Question for this entry: which of the 10 crystals of space group P1 reaches a bulk modulus of 161 GPa (within 5 GPa)? Each candidate gets its own PBEsol calculation in the unnamed code.

The volume per atom for every candidate is known from previous runs. Here they are:

\begin{tabular}{lr}
\hline
candidate & volume per atom (Å³) \\
\hline
Ga2CuAgTeSe3 & 24.13 \\
Zr2HfSi3N8 & 11.61 \\
GeSn3Se2S6 & 27.54 \\
ZrTiV2O8 & 10.35 \\
ZrHf2Si3N8 & 11.56 \\
ZnCdSn2As2P2 & 24.98 \\
Mg4SiGeSn2N8 & 12.54 \\
KNaLi6Pb2O8 & 11.96 \\
Sc2AlGa4InO12 & 11.42 \\
AlAgSiTe3Se & 28.16 \\
\hline
\end{tabular}

From what I have seen before for crystals of space group P1, the bulk modulus tends to fall as the volume per atom rises. I pick candidates on that basis.

First run: GeSn3Se2S6, with a bulk modulus of 14 GPa.

That is too low, so next is a crystal with a smaller volume per atom: ZrTiV2O8, at 10.35 Å³. It gives 190 GPa.

A straight line through the last two results puts the target at a volume per atom of about 13.18 Å³. Among those left, Mg4SiGeSn2N8 comes nearest (12.54 Å³), and it gives 144 GPa.

The last two results point, along a straight line, to a volume per atom near 11.73 Å³. I ran Zr2HfSi3N8, whose volume per atom is 11.61 Å³, and got 159 GPa.

The result for Zr2HfSi3N8, 159 GPa, is close enough to 161 GPa. That took four runs.